**Tuning the in-plane stress of IrGe (Pnma) by biaxial strain in the (001) plane**

The aim was to find the biaxial strain in the (001) plane at which IrGe (Pnma) attained an in-plane stress of −2.9 GPa within 0.3 GPa. Calculations were performed with PBEsol in VASP. Only the settings -1, -0.5, +0.5 and +1 % were available for the calculations.

The starting point was −0.5 %, with a result of −1.4 GPa. The value obtained so far was too high. Since more stretching needs more tensile stress, the search moved to −1 %, which gave −2.9 GPa. This value fell within the tolerance, so the search was concluded after two runs.